Here we want to know what biaxial strain in the (11-20) plane brings the volume per atom of ZnS (P6_3mc) to 20.05 Å³, within a tolerance of 0.03 Å³. Each step is a calculation with MACE-MPA-0 using MACE. In this tutorial, the only settings we can run are -0.8, 0, +0.8 and +1.6 %.

As a first run, we take 0 %. This gives 20.22 Å³.

So far the value is too high. Since stretching a crystal usually gives it more volume, the next setting should lie on the side this points to, so we try -0.8 %. It gives 20.04 Å³.

This meets the target of 20.05 Å³: at -0.8 %, the result is 20.04 Å³, found after two runs in total.

An interpolation between the runs suggests that exactly 20.05 Å³ lies at about -0.756 %.